For CrMo3N4 (P-3m1), the task is to tune the pressure until the lattice parameter a is 4.8617 Å, within 0.0040 Å. Each setting is calculated with SevenNet-0 in SevenNet 0.13.0. We can run the calculation at 0, 5, 10 and 15 GPa, but not at settings between these values.

A first run at 15 GPa yields 4.8479 Å. Our current value was too low. Physics helps here: pressure usually shortens the lattice parameters. That fixes the side of the next setting, 5 GPa, and the run there gave 4.8928 Å. A straight line through the last two runs reaches the target at about 11.9 GPa. The nearest setting available is 10 GPa, and it gives 4.8695 Å. We stopped here with no setting inside the tolerance. The results for 10 GPa and 15 GPa, two neighbouring settings, lie on either side of 4.8617 Å. The closest is 10 GPa with 4.8695 Å, and a straight line between the two points reaches the target near 11.8 GPa.